## A search of crystals that contain silicon for a given maximum zone-centre phonon frequency without LO shift

Among 12 crystals that contain silicon, which has a maximum zone-centre phonon frequency without LO shift of 360.41 cm⁻¹, within 30.00 cm⁻¹? We calculate the maximum zone-centre phonon frequency without LO shift for one candidate after another with PBE in VASP. For each candidate, the mean nearest-neighbour distance from earlier calculations is:

| candidate | structure | mean nearest-neighbour distance (Å) |
|---|---|---|
| Si2Sn | I-4m2 | 2.5115 |
| SnSiO3 | cubic perovskite | 2.0094 |
| NiSiGe | half-Heusler | 2.4288 |
| SiPb | rock salt | 2.9316 |
| Si3Sb4 | I-43d | 2.6507 |
| GaCuSi | P4/nmm | 2.4948 |
| NiRuSi2 | P4/mmm | 2.4791 |
| TiSi5C6 | P3m1 | 1.9084 |
| TiSiO4 | R-3m | 1.6979 |
| Mg4HfSiO8 | C2/m | 1.9134 |
| HfSiGe2O8 | Pmmm | 1.8830 |
| SiPbC2 | P3m1 | 2.0252 |

Among crystals that contain silicon, a larger mean nearest-neighbour distance mostly goes with a lower maximum zone-centre phonon frequency without LO shift, according to earlier results. The search uses this rule.

The first run concerns TiSiO4 and gives 1102.60 cm⁻¹.

The value exceeds the target, so the choice moves to a larger mean nearest-neighbour distance. Si3Sb4 (2.6507 Å) gives 319.62 cm⁻¹.

From the last two results, a linear estimate gives a mean nearest-neighbour distance of roughly 2.6011 Å. Among the candidates left, Si2Sn is nearest with 2.5115 Å. The result is 426.92 cm⁻¹.

After three runs, the interval for mean nearest-neighbour distance has narrowed to 2.5115 Å to 2.6507 Å. This follows from the results and from the rule used to choose each candidate. Since no untried candidate lies in the interval, no further run is made. The closest value found was 319.62 cm⁻¹, obtained for Si3Sb4.